This brief seeks the biaxial strain in the (0001) plane that brings the volume per atom of Si4Ge5Sn (R3m) to 21.951 Å³ within 0.050 Å³, using PBEsol in VASP. Calculations are restricted to -2.25, -1.5, -0.75 and 0 %, with no values in between.

First run: 22.567 Å³ at 0 %. Because stretching a crystal usually gives it more volume, a value that is too high points towards -0.75 %. That setting yields 22.309 Å³. From the last two runs, a linear estimate places the target at roughly -1.79 %. The run at -1.5 %, the nearest setting, yields 22.055 Å³. That moved towards the target but fell short. Going further, to -2.25 %, gives 21.812 Å³. Neither -2.25 % nor -1.5 %, adjacent among the available settings, lands within the tolerance of the target value, though 21.951 Å³ lies between their results. Closest: -1.5 %, giving 22.055 Å³. Interpolating linearly gives roughly -1.82 %.